Which of 14 crystals that contain oxygen has a Young's modulus of 200.7 GPa, within 9.0 GPa? The Young's modulus is calculated for one candidate at a time with rVV10 in VASP 6.6.1. From earlier calculations, the volume per atom of every candidate is already known, as listed below.

```
candidate	structure	volume per atom (Å³)
BaSiO3	cubic perovskite	11.37
SnO2	I4_1/amd	14.36
GeSnO2	P4mm	16.80
PbZrO3	cubic perovskite	14.78
GePbO2	P4/nmm	17.91
FeH2O2	P-3m1	8.34
NiH2O2	P-3m1	7.84
GeSnO2	P4/nmm	16.80
TiSnPb2O6	P4mm	14.48
SnO	rock salt	17.07
BaTiO3	cubic perovskite	13.15
MgH2O2	P-3m1	8.11
SnO	Pmn2_1	19.60
HfPbO3	cubic perovskite	14.44
```

Earlier results for crystals that contain oxygen show that those with a larger volume per atom mostly have a lower Young's modulus. This guides the choice of candidates.

A first calculation, for SnO (Pmn2_1), yields a Young's modulus of 29.2 GPa. For BaTiO3, chosen for its smaller volume per atom of 13.15 Å³ after a result that was too low, the calculation gives 266.6 GPa. A straight line through the last two results puts the target at a volume per atom of about 14.94 Å³. Of the candidates left, PbZrO3 comes nearest (14.78 Å³), and it gives 202.8 GPa. Since the result falls within the tolerance of the target, this crystal is the answer and the search ends.